This memo tracks a search over 12 oxygen vacancies. Target defect formation energy: 6.205 eV, within 0.100 eV. Runs use PBEsol in VASP, one crystal at a time. From earlier calculations, the maximum shift of a host atom of every candidate is known. It is listed below.

| candidate | crystal structure | defect | max. shift of a host atom (Å) |
|---|---|---|---|
| BaPbO3 | Imma | O vacancy (5-fold site), cell of 29 atoms | 0.18 |
| Sc4SnO8 | C2/m | O vacancy (next to 1 Sc and 2 Sn), cell of 25 atoms | 0.29 |
| CaV2O6 | C2/m | O vacancy (site 2 of 3), cell of 26 atoms | 0.31 |
| CsYO2 | P6_3/mmc | O vacancy, cell of 31 atoms | 0.08 |
| ZrO2 | Pca2_1 | O vacancy (3-fold site), cell of 23 atoms | 0.08 |
| Mg2ZrO4 | Imma | O vacancy (next to 2 Mg and 2 Zr), cell of 27 atoms | 0.12 |
| Hf2SiGeO8 | I-4 | O vacancy (next to 1 Ge), cell of 23 atoms | 0.35 |
| LaIO | P4/nmm | O vacancy, cell of 23 atoms | 0.07 |
| YTaO4 | P2/c | O vacancy (4-fold site), cell of 23 atoms | 0.11 |
| YNbO4 | P2_1 | O vacancy (site 4 of 4), cell of 23 atoms | 0.09 |
| Mg4ZnCdO6 | Cm | O vacancy (next to 1 Cd and 3 Mg), cell of 35 atoms | 0.46 |
| K2ZrO3 | Pnma | O vacancy (next to 2 Zr), cell of 23 atoms | 0.10 |

Earlier results for oxygen vacancies show that a larger maximum shift of a host atom mostly goes with a lower defect formation energy. This guides the choice.

Run 1 is the O vacancy in Mg4ZnCdO6. The defect formation energy comes out at 4.475 eV.

Too low. Next is a crystal with a smaller maximum shift of a host atom: the O vacancy in CaV2O6, at 0.31 Å. It gives 4.831 eV.

Below target. Next candidate: the O vacancy in BaPbO3, whose maximum shift of a host atom is smaller at 0.18 Å. Result: 1.766 eV.

The result for the O vacancy in BaPbO3 moved away from the target, against the rule of thumb. The maximum shift of a host atom does not decide alone. The search continues. Since the value fell short of the target, the next candidate was chosen with a smaller maximum shift of a host atom. The calculation for the O vacancy in LaIO (0.07 Å) yielded 6.596 eV.

Too high. We choose the O vacancy in YTaO4, with a larger maximum shift of a host atom of 0.11 Å. It gives 6.059 eV.

The last two results, on a straight line, point to a maximum shift of a host atom of about 0.10 Å. The O vacancy in K2ZrO3 (0.10 Å) is nearest and gives 6.243 eV.

That matches the target of 6.205 eV. This is the crystal sought.